This section searches for the biaxial strain in the (0001) plane that brings the strain normal to the plane of WMoN2 (P-3m1) to 1.15 %, within 0.10 %. All runs use PET-OMat-S in UPET. For this question, the available settings are -2, -1, +1 and +2 %, and we cannot compute any values in between.

We start at -1 % and obtain 0.56 %. So far the result is too low. We know that a crystal that is stretched in a plane usually gets thinner across it. This points to -2 %, which yields 1.19 %. Since the value is within the tolerance, the search ends. Interpolation between the runs places the exact value of 1.15 % at about -1.94 %.